Target: a density of 6.414 g/cm³ for AlInBi2 (P-4m2), within 0.008 g/cm³. Setting varied: biaxial strain in the (001) plane. Method: rSCAN in VASP 6.6.1. Keep in mind that the calculations are available at 0, +0.8, +1.6 and +2.4 % and at no other settings.

At 0 %, the result is 6.529 g/cm³. The current value is too high, and stretching a crystal usually lowers its density. This points to +1.6 % as the next setting. The run gives 6.436 g/cm³. The last change helped but fell short. Pushing on to +2.4 % yields 6.394 g/cm³. This search finds no acceptable setting. The results for the adjacent settings +1.6 % and +2.4 % lie on either side of 6.414 g/cm³, and both fall outside the tolerance. +2.4 % is closer, with 6.394 g/cm³. By linear interpolation, the target corresponds to roughly +2.02 %.